The target is a band gap of 2.43 eV for AlGa2N3 (I-4m2), within 0.01 eV. The setting to vary is the shear strain between [100] and [001]. Each run uses PBE in FLEUR. All structures had been relaxed with PBEsol before this step. We can run the calculation at 0, +1.5, +3 and +4.5 %, and at no other setting.

First run: at +3 %, the value is 2.38 eV. The value lies below the target. The direction is not yet known. So we try +4.5 %, which gives 2.32 eV. A straight line through the last two runs reaches the target at about +1.7 %. The nearest available setting is +1.5 %. It gives 2.44 eV. That lies within the tolerance. The search took three runs.